This search looks for the share of Ge replaced by Si that brings the bulk modulus of Ge (diamond) to 54.49 GPa, to within 2.00 GPa, using PET-OMat-S calculations in UPET. Calculations can be performed at 0, 37.5, 50, 87.5 and 100 % only.

The search starts at 100 %, where the result is 86.32 GPa. With the first run at an end of the range and its value too high, only one direction is left to explore. The workflow continues with 87.5 %: 83.79 GPa. Not far enough yet, so the search continues in the same direction to 50 %, which gives 72.39 GPa.

The last step went the right way but not far enough. The next run goes further, to 37.5 %, and gives 68.74 GPa. The last step was in the right direction but short of the target. The run at 0 % yields 55.52 GPa. This value is close enough to the target, and the search stops here.